This study seeks the share of Pd replaced by Rh that brings the longitudinal speed of sound of Pd (fcc) to 5.899 km/s, within 0.090 km/s, by means of PET-OMAD-S calculations with UPET 0.3.1. Calculations could be carried out only at 0, 25, 50, 75 and 100 %.

An initial calculation at 25 % yields 4.981 km/s. Because the value is too low and one run alone does not reveal which way to proceed, a second calculation at 0 % is carried out. It returns 4.526 km/s. The straight line through the preceding two runs meets the target at roughly 75 %. At the nearest available setting, 75 %, the result is 5.940 km/s. This value lies within the tolerance, and the search therefore ends after three runs.